The aim is the share of In replaced by Al at which InN (zinc blende) has a density of 4.52 g/cm³, within 0.20 g/cm³. Runs with PBEsol in GPAW are used to find it. Runs are available only at 0, 25, 50, 75 and 100 %.

A first calculation at 50 % yields 5.52 g/cm³.
With the result too high and only one run so far, a second is made at 75 %: 4.50 g/cm³.
This meets the target of 4.52 g/cm³ within the tolerance, and the search stops after two runs.